The aim is to find, among 12 crystals of space group R-3, one with a minimum direct gap of 4.1 eV within 0.2 eV. Candidates are calculated one at a time with LDA in VASP. The structures used were those relaxed previously with PBEsol, a separate method.

Each candidate's mean atomic mass is known beforehand and given in the table.

```
candidate  mean atomic mass (u)
MgHfF6                       40
Ba2LaTaO6                    69
BaSnF6                       46
LiNbCl6                      39
Ba2TaBiO6                    76
TaNbAg2O6                    59
ZrCu2WO6                     50
Ba2Hf7S16                    81
AlGaO3                       29
Al2O3                        20
HfCu2WO6                     59
MgTiF6                       23
```

Within crystals of space group R-3, earlier data show that crystals with a higher mean atomic mass mostly have a smaller minimum direct gap. This is used to direct the search.

First, Ba2Hf7S16 is calculated, giving 1.7 eV.

The result falls short of the target, so the search turns to a lower mean atomic mass. With HfCu2WO6, whose mean atomic mass is 59 u, the value is 0.6 eV.

Contrary to expectation, the result for HfCu2WO6 moved away from the target. This shows that the mean atomic mass alone is not decisive. The search proceeds. As the value is below the target, AlGaO3 is tried next, having a lower mean atomic mass (29 u). It yields 4.2 eV.

This crystal fulfils the requirement. No further candidates are examined.